Finding the strain along [100] under uniaxial stress that gives Mn2PBr (Cm) a chosen uniaxial stress

This part searches for a value of the strain along [100] under uniaxial stress that brings the uniaxial stress of Mn2PBr (Cm) to 0.563 GPa. Results within 0.100 GPa count as a match. The method is PBE, and the program is GPAW. Runs are possible only at the following settings: -2, -1, +1 and +2 %.

The search begins at +2 %. Here the result is 1.049 GPa. So far the result is too high. Since more stretching needs more tensile stress, the next setting should be -1 %. The run with -1 % gives -0.538 GPa. The last two runs define a straight line. This line reaches the target at roughly +1.1 %. The run at the nearest setting, +1 %, gives 0.519 GPa. The target of 0.563 GPa is met within the tolerance. The search took three runs.